Target mean nearest-neighbour distance for Bi2Se3 (R-3m): search over pressure

Task: find the pressure at which the mean nearest-neighbour distance of Bi2Se3 (R-3m) reaches 2.906 Å, within 0.003 Å. Each run calculates the mean nearest-neighbour distance with PBE+D3 in SIESTA 5.4.2. Runs are possible only at 0, 1.5, 3 and 6 GPa.

At 0 GPa, the first calculation gives 2.940 Å.

The value is too high, and pressure usually brings the atoms closer together. The next setting is therefore 3 GPa, with a result of 2.908 Å. With this result inside the tolerance, the search for 2.906 Å is complete.